# Which thickness of a film with (11-20) faces brings GaInF6 (R-3) to the target minimum direct gap?

We want the thickness of a film with (11-20) faces that brings the minimum direct gap of GaInF6 (R-3) to 4.612 eV, allowing 0.030 eV either way. Calculations with r2SCAN in VASP settle this. The workflow supports runs at 5.2, 7.8, 10.3 and 12.9 Å and at no other settings.

Our first run is at 10.3 Å and gives 4.144 eV. The result is too low, and with just one run the direction is unclear. We therefore try 7.8 Å, which gives 4.242 eV.

That moved in the right direction, though not far enough. The next run is at 5.2 Å, further on, and gives 4.620 eV. This is close enough to the target of 4.612 eV, and the search ends after three runs.